### Longitudinal speed of sound as a selection criterion for crystals that contain scandium

The task is to find, among 12 crystals that contain scandium, one with a longitudinal speed of sound of 9.174 km/s ± 0.100 km/s. The candidates are calculated one after another with PET-OMat-S in UPET 0.3.1. The table below gives the volume per atom of every candidate, taken from earlier calculations.

<table>
<tr><th>candidate</th><th>volume per atom (Å³)</th></tr>
<tr><td>YScN2 (P4/mmm)</td><td>13.23</td></tr>
<tr><td>ScAlGa2N4 (P-4m2)</td><td>12.17</td></tr>
<tr><td>Sc4AlGaN6 (Cmmm)</td><td>10.87</td></tr>
<tr><td>Sc2AlBiO6 (R3)</td><td>12.22</td></tr>
<tr><td>ScIn5N6 (P-4m2)</td><td>15.85</td></tr>
<tr><td>Sc2AlInN4 (Fmmm)</td><td>11.22</td></tr>
<tr><td>ScInNi2 (Heusler)</td><td>15.41</td></tr>
<tr><td>La2ScAlO6 (Pm)</td><td>15.53</td></tr>
<tr><td>ScAl2InN4 (Pm)</td><td>12.72</td></tr>
<tr><td>Y3Sc3FeSbP (Pm)</td><td>22.78</td></tr>
<tr><td>ScAl2In3N6 (Cm)</td><td>13.88</td></tr>
<tr><td>Y2Sc2InN5 (Cm)</td><td>13.17</td></tr>
</table>

For crystals that contain scandium, earlier results suggest that a larger volume per atom usually comes with a lower longitudinal speed of sound, so the choice follows that trend.

The search begins with ScIn5N6, and the result is 5.593 km/s.

The result is below the target. The next candidate should have a smaller volume per atom, and Sc4AlGaN6 (volume per atom 10.87 Å³) gives 9.111 km/s.

With a result this close to 9.174 km/s, this crystal is the one looked for, and the search is complete.